The target was a volume per atom of 20.15 Å³, within 0.60 Å³, for Si3Ge4Sn (Cm), to be reached by choosing the share of Ge replaced by C. The calculations were done with GFN1-xTB in tblite 0.8.0. No runs were possible at settings other than 0, 25, 50, 75 and 100 %.

The first run, at 50 %, gave 17.04 Å³.

The value fell short of the target, and one run alone gave no direction. A run at 75 % followed and gave 14.53 Å³.

A linear estimate from the last two runs put the target at about 19 %, so the next run was at 25 %, the closest setting available. It gave 20.41 Å³.

Since this lay within the tolerance, the search was complete.